At which biaxial strain in the (10-10) plane does the volume per atom of CdS (wurtzite) reach 23.529 Å³, within 0.030 Å³? LDA calculations in GPAW 26.7.0 are used to find out. Calculations are available only at -1, 0, +1 and +2 %.

Starting from 0 % gives 23.743 Å³. The value so far is too high. Since stretching a crystal usually gives it more volume, the next run uses −1 %, which gives 23.544 Å³. The tolerance is met, and the search concludes.